This section describes a search among 8 films that contain tellurium for an ionisation energy of 5.61 eV, with a tolerance of 0.03 eV. Calculations are performed with PBE in VASP 6.6.1, one candidate at a time.

Values of band gap from earlier calculations are given for each candidate in the following table.

| candidate | crystal structure | film | band gap (eV) |
|---|---|---|---|
| Bi3SbTe5Se(010) | Cm | 4.3 Å | 1.48 |
| Ge2Sb2Te5(010) | Cm | 6.1 Å | 0.74 |
| Zn5TeSeS3(100) | Imm2 | 4.0 Å | 1.81 |
| TeO2(001) | P2_12_12_1 | 8.8 Å | 2.86 |
| Cd5Te2Se3(100) | Imm2 | 4.5 Å | 1.91 |
| BeCdTeSe(11-20) | P3m1 | 12.5 Å | 1.56 |
| MgZnCdTe3(11-20) | P3m1 | 6.8 Å | 1.81 |
| Cd5TeSe4(100) | I-4m2 | 6.7 Å | 1.24 |

Among films that contain tellurium, earlier results show that the ionisation energy is mostly higher where the band gap is larger. The candidates are chosen with this in mind. As the first candidate, Zn5TeSeS3(100) is calculated, and its ionisation energy comes out as 5.15 eV. The last result falls short of the target. A candidate with a larger band gap is therefore calculated: Cd5Te2Se3(100) (1.91 eV), which yields 5.61 eV. The target is thereby met within the tolerance, and this crystal is taken as the one looked for.